For Ti (hcp) I look for the share of Ti replaced by Hf that brings the distance to the site's neighbours to 2.9043 Å, give or take 0.0020 Å, using PET-OMat-S in UPET 0.3.1. My calculations are restricted to 0, 2.78, 4.17 and 6.25 %, so the answer has to come from those runs.

The first setting I try is 2.78 %. Result: 2.9473 Å. Too high. With a single run I cannot tell the direction, so I make a second run at 6.25 %, which gives 2.9533 Å.

The value moved away from the target, so I switch to the other side, 0 %, and get 2.9050 Å. This is close enough to 2.9043 Å, and the search ends.

For reference, here are all the runs, in the order I ran them.

| share replaced (%) | mean distance to neighbours (Å) |
|---|---|
| 2.78 | 2.9473 |
| 6.25 | 2.9533 |
| 0 | 2.9050 |